For Ni2Pd4Ge3 (Amm2), we search for the share of Ge replaced by Sn that gives a density of 9.99 g/cm³ within 0.05 g/cm³, calculating each setting with MACE-MPA-0 in MACE. Keep in mind that calculations are available only at 0, 33.3, 66.7 and 100 %, so the answer has to be one of these settings.

At 100 %, the first calculation yields 10.14 g/cm³.
Result of the first run, at an extreme setting: too high. Settings on one side are therefore excluded, and 66.7 % is run next. It gives 9.87 g/cm³.
Between 66.7 % and 100 % there is no further setting to try, and neither of them is within the tolerance of the target, which lies between their results. The best we can report is 66.7 %, giving 9.87 g/cm³. If we draw a straight line between the two results, it crosses 9.99 g/cm³ near 82 %.